For TaNb2VS8 (single layer), the biaxial strain in its plane is sought at which the maximum atomic spin moment equals 1.44 μB to within 0.03 μB. The calculations use PBE in Quantum ESPRESSO. Runs may be made at -2.4, -1.2, 0, +1.2 and +2.4 %. No other settings are possible.

At 0 %, the first calculation yields 1.23 μB. The value is too low, but a single run does not indicate the direction. A second run at +1.2 % gives 1.35 μB. A linear estimate through the two latest runs gives about +2.1 %. The run at the nearest setting, +2.4 %, yields 1.45 μB. The target is reached at +2.4 %, where the value is 1.45 μB.